Which of 8 crystals of two elements has a minimum direct gap of 0.6 eV, within 0.1 eV? Each candidate is calculated in turn. The calculations use AM05 in Quantum ESPRESSO. The geometries were not relaxed in these runs. They had been relaxed with HSE06 before.

Each candidate's mean atomic mass is given in the following table.

```
candidate       mean atomic mass (u)
HfS2 (Pca2_1)                     81
Nb2O5 (C2/m)                      38
ZnTe (R3m)                        96
MgTe (R3m)                        76
GeTe (R3m)                       100
CdTe (R3m)                       120
HfSe2 (Pca2_1)                   112
HfO2 (Pca2_1)                     70
```

Earlier results for crystals of two elements show a trend. Those with a higher mean atomic mass mostly have a smaller minimum direct gap. This guides the choice. The rule applies only to crystals of two elements.

A first calculation for ZnTe gives 1.1 eV. The result is above the target. So a crystal with a higher mean atomic mass comes next: GeTe, at 100 u. It yields 0.7 eV. The match is found. The search ends here, after two runs.